The question is which biaxial strain in the (001) plane brings the minimum direct gap of PtSn2Se3S3 (Cm) to 0.79 eV, within 0.02 eV. Calculations with rVV10 in the unnamed code answer it. Runs are possible only at 0, +0.8, +1.6 and +2.4 %.

Run one is at 0 %. It gives 0.92 eV. The first setting lay at the edge of the range. The resulting value was too high. The search could only continue in one direction. It continued with +1.6 %. The value there is 0.65 eV.

A straight line through the last two results points to roughly +0.77 %. The next run uses +0.8 %, the nearest setting. It yields 0.78 eV. The value falls inside the tolerance. The search took three runs in all.